## The effective hole mass of crystals that contain caesium and a search for a set value

Which of 12 crystals that contain caesium has an effective hole mass of 1.77 mₑ, within 0.06 mₑ? We calculate the effective hole mass for one candidate at a time, using r2SCAN in VASP 6.6.1. We already have the band gap for each candidate from earlier calculations. Here they are.

| candidate | band gap (eV) |
|---|---|
| Cs2SrV4O12 (P4/mmm) | 2.96 |
| CsAu3Te2 (P-3m1) | 2.35 |
| CsPt2Te3 (R-3m) | 0.84 |
| Cs3CdPb2F9 (P-3m1) | 4.28 |
| CsPbI3 (Pnma) | 2.88 |
| CsPbI2Br (P4/mmm) | 1.75 |
| CsKICl (R3m) | 4.36 |
| CsZnP (P-6m2) | 1.13 |
| Cs2Pb2I5Br (I4/mmm) | 1.73 |
| CsMgSb (P4/nmm) | 1.16 |
| Cs2SnI3Br3 (R3m) | 0.95 |
| CsMnI3 (P6_3/mmc) | 2.81 |

Earlier results for crystals that contain caesium show a trend. Those with a larger band gap mostly have a larger effective hole mass. I used this to choose the next candidate.

1. For Cs2SrV4O12, the first candidate, we get 2.83 mₑ.
2. The result is above the target. The next candidate should have a smaller band gap. We choose CsMgSb, at 1.16 eV. It gives 0.55 mₑ.
3. Fitting a straight line to the last two results, we expect the target at a band gap of about 2.12 eV. The best match left is CsAu3Te2, with 2.35 eV. This gives 0.94 mₑ.
4. The value is too low, so the next crystal needs a larger band gap. We try CsPbI3 (2.88 eV) and get 1.00 mₑ.

After four runs, the search did not find the wanted crystal. Its band gap should lie between 2.88 eV and 2.96 eV, given the search rule and the results so far. We have no untried candidate with a band gap in that range. Of the crystals we tried, CsPbI3 came closest, with 1.00 mₑ.